## Locating a crystal of specified mean nearest-neighbour distance among crystals of space group I-4

Among 11 crystals of space group I-4, one is sought whose mean nearest-neighbour distance lies within 0.020 Å of 2.299 Å. The mean nearest-neighbour distance is obtained candidate by candidate from PBEsol calculations in VASP 6.6.1.

Each candidate's mean atomic mass, known beforehand, is given in the table below.

```
candidate,mean atomic mass (u)
NbAsS4,49
Zr2HfSiO8,43
Al4GaP5,33
ZnCu2GeS4,49
YScNb2O8,37
GaTlCu2S4,66
ZrSi2GeO8,29
SrCaW2O8,52
ZnCuAgSiSe4,73
GaAsS4,45
HfSiGeSnO8,44
```

For crystals of space group I-4, earlier calculations indicate that the mean nearest-neighbour distance is mostly larger where the mean atomic mass is higher. The selection of candidates follows this trend.

1. The search begins with HfSiGeSnO8, which gives 1.786 Å.
2. With the result below the target, GaTlCu2S4 follows, having a mean atomic mass of 66 u, which is higher. Its result is 2.312 Å.

That result is within the tolerance, and this crystal is therefore the one sought.